The aim was to find, among 8 crystals of the WC type, a crystal whose density equals 10.821 g/cm³ to within 0.200 g/cm³. Each candidate was calculated in turn using r2SCAN+rVV10 in the unnamed plane-wave code. The following table gives the known mean atomic mass of each candidate.

| candidate | mean atomic mass (u) |
|---|---|
| CoRh | 80.92 |
| AuPt | 196.03 |
| CuRh | 83.23 |
| NbN | 53.46 |
| SnC | 65.36 |
| AlRh | 64.95 |
| ZrC | 51.62 |
| AlN | 20.49 |

Among crystals of the WC type, earlier results show that a higher mean atomic mass generally goes with a higher density. This trend guided the choice of candidates.

AlN was calculated first, with a density of 3.889 g/cm³. The result lies below the target. The next candidate, CuRh, has a higher mean atomic mass (83.23 u) and gave 10.830 g/cm³. As the value lies within the tolerance, this is the crystal sought, found after two runs.